# Pressure as a control on the band gap of Si2N2O (Cmc2_1)

I now ask what pressure brings the band gap of Si2N2O (Cmc2_1) to 5.49 eV, allowing a tolerance of 0.03 eV. To find out, I carried out a series of PBEsol calculations in VASP. The available data are limited to the settings 0, 4, 8 and 12 GPa.

I started the search at 8 GPa, where the value comes out as 5.40 eV.

This is too low. Since one run does not tell me in which direction to move, I made a second run at 0 GPa, which gives 4.94 eV.

The direction was wrong. On the other side, at 12 GPa, I find 5.49 eV.

With this result inside the tolerance, no further runs are needed. The search took three runs.